Which of 9 crystals of four elements has a band gap of 3.1 eV, within 0.1 eV? We calculate the band gap for one candidate at a time, using PBE+D3(BJ) in VASP 6.6.1. We already have the volume per atom for each candidate from earlier calculations. Here they are.

| candidate | volume per atom (Å³) |
|---|---|
| AgH8O4F (P1) | 11.7 |
| AlTlTeO2 (R3m) | 16.8 |
| H7C2SN (Cc) | 9.4 |
| LaRuAsO (P4/nmm) | 17.7 |
| Si8GeSb3S2 (P1) | 21.4 |
| H2CClF (P2_1) | 14.1 |
| WBrCl3O (P1) | 24.5 |
| ZnGaSiH (P3m1) | 15.3 |
| Cu2ZnSnS4 (I-4) | 19.6 |

Among crystals of four elements, a larger volume per atom mostly goes with a smaller band gap. This is known from earlier results. It guided my choice. The first candidate is H7C2SN. Its band gap comes out as 3.7 eV. The result is above the target. The next candidate should have a larger volume per atom. We choose AgH8O4F, at 11.7 Å³. It gives 3.1 eV. It meets the target within the tolerance. The search needed two runs to find this crystal.